Goal of this workflow: a volume per atom of 8.18 Å³ (within 0.02 Å³) for InB2N3 (Cmc2_1), reached by adjusting the biaxial strain in the (100) plane. Each run is a PBEsol calculation in the unnamed code. The set of settings that can be run is fixed to -1.5, -0.75, 0, +0.75 and +1.5 %.

Our first setting is 0 %, which gives 8.28 Å³. The current result is too high. It is known that stretching a crystal usually gives it more volume, so the search continues with -0.75 %. This gives 8.18 Å³. The result falls within the tolerance, which completes the search.